We look for the share of Au replaced by Ga at which CuAu2Sn3 (P-31m) has a lattice parameter a of 7.624 Å, within 0.002 Å. The runs use PET-OMat-S in UPET 0.3.1. The search is limited to 0, 8.33, 12.5 and 25 %. Runs at other settings are not possible.

A first calculation at 8.33 % returns 7.596 Å. Below target. With only one run the direction is unclear, so we test 25 %, which gives 7.623 Å. This is within the tolerance, so the search ends.